The aim was to find the biaxial strain in the (11-20) plane at which the band gap of ZnS (wurtzite) reached 1.965 eV, within 0.020 eV. This was determined by calculations with PBEsol in GPAW 26.7.0. Runs were possible only at the following settings: -3, -1.5, 0, +1.5 and +3 %.

The initial setting was 0 %, for which 2.155 eV was obtained. This was higher than the target. A single result did not show in which direction to move, so the calculation was repeated at +3 %, which gave 1.762 eV. Drawing a straight line through the two most recent results gave an estimate of about +1.5 %. At +1.5 %, the nearest setting available, the value was 1.966 eV. The value was within the tolerance, so the search concluded after three runs.